Finding the biaxial strain in the (0001) plane at which the density of GaAlN2 (P3m1) is 4.625 g/cm³, within 0.020 g/cm³, took several PET-OMat-S calculations in UPET 0.3.1, which I describe below. I should add that I can only run the calculations at -2.4, -1.2, 0, +1.2 and +2.4 % and at nothing in between.

The first setting was -1.2 %, with a result of 4.717 g/cm³. The value so far was too high, and since stretching a crystal usually lowers its density, the next setting had to lie on the side that corrects this. I chose +1.2 %, which gave 4.544 g/cm³. A straight line through the last two runs reaches the target at about +0.1 %, and the nearest setting available is 0 %, which gave 4.629 g/cm³. Since this lies within the tolerance, the search was complete after three runs.